At which pressure does the band gap of CdCu2SiSe2S2 (Fmm2) come to 2.40 eV, within 0.01 eV? We find out with DSH in VASP 6.6.1. All structures are first relaxed with HSE06. Only then do we compute the values. We can run the calculation only at 0, 0.5, 1 and 2 GPa.

Run one uses 0 GPa and yields 2.37 eV. With the first run placed at the extreme end of the range and its result too low, the search could only move in one direction. 0.5 GPa was therefore tried next, giving 2.38 eV. The last step goes the right way but not far enough. We move on to 2 GPa. It gives 2.46 eV. Fit a straight line to the last two points. It predicts the target at about 0.88 GPa. At 1 GPa, the nearest setting, we obtain 2.41 eV. We are within the tolerance now, and the search stops after four runs.

Here are all the runs in order.

| pressure (GPa) | band gap (eV) |
|---|---|
| 0 | 2.37 |
| 0.5 | 2.38 |
| 2 | 2.46 |
| 1 | 2.41 |